## Screening crystals that contain barium by bulk modulus

Which of these 13 crystals that contain barium has a bulk modulus of 58.8 GPa, within 5.0 GPa? We find out by calculating one candidate after another with MACE-MPA-0 in MACE. Here is the mean nearest-neighbour distance of each candidate, known from earlier calculations:

```json
[
  {"candidate": "BaCaNb2O6 (P4/mmm)", "mean nearest-neighbour distance (Å)": 2.20},
  {"candidate": "BaEuAl8 (Cmmm)", "mean nearest-neighbour distance (Å)": 2.80},
  {"candidate": "Ba3PbS4 (Pm-3m)", "mean nearest-neighbour distance (Å)": 3.17},
  {"candidate": "Ba2Zr3PbO9 (P4/mmm)", "mean nearest-neighbour distance (Å)": 2.29},
  {"candidate": "BaSrGa2As2 (Pm)", "mean nearest-neighbour distance (Å)": 2.83},
  {"candidate": "Ba2TaPbO6 (P4/mmm)", "mean nearest-neighbour distance (Å)": 2.26},
  {"candidate": "BaZrAl4Au4 (P4mm)", "mean nearest-neighbour distance (Å)": 2.69},
  {"candidate": "Ba2CdO3 (Pnma)", "mean nearest-neighbour distance (Å)": 2.45},
  {"candidate": "BaSrPt10 (P6/mmm)", "mean nearest-neighbour distance (Å)": 2.79},
  {"candidate": "Ba4TaNbAl2O12 (I4/mmm)", "mean nearest-neighbour distance (Å)": 2.16},
  {"candidate": "BaSnO3 (cubic perovskite)", "mean nearest-neighbour distance (Å)": 2.27},
  {"candidate": "BaCa2P2 (Cmc2_1)", "mean nearest-neighbour distance (Å)": 2.94},
  {"candidate": "Ba2TaAlO6 (P4/mmm)", "mean nearest-neighbour distance (Å)": 2.16}
]
```

Earlier results for crystals that contain barium show that those with a larger mean nearest-neighbour distance mostly have a lower bulk modulus. That guides the choice here. The first run, for BaSnO3, gives 132.9 GPa. Above target. Next is BaSrPt10, with a larger mean nearest-neighbour distance of 2.79 Å. Result: 161.3 GPa. BaSrPt10 moves us away from the target instead of toward it. The mean nearest-neighbour distance alone does not settle it. We go on searching. Since that is too high, we pick a crystal with a larger mean nearest-neighbour distance, namely Ba3PbS4 at 3.17 Å. It gives 43.1 GPa. Too low. So next a crystal with a smaller mean nearest-neighbour distance: BaCa2P2, whose mean nearest-neighbour distance is 2.94 Å. It gives 40.3 GPa. The rule of thumb fails for BaCa2P2: its result moves away from the target. The mean nearest-neighbour distance is not the whole story, and we keep going. Since that is too low, we pick a crystal with a smaller mean nearest-neighbour distance, namely BaEuAl8 at 2.80 Å. It gives 55.9 GPa. So this is the crystal we were looking for.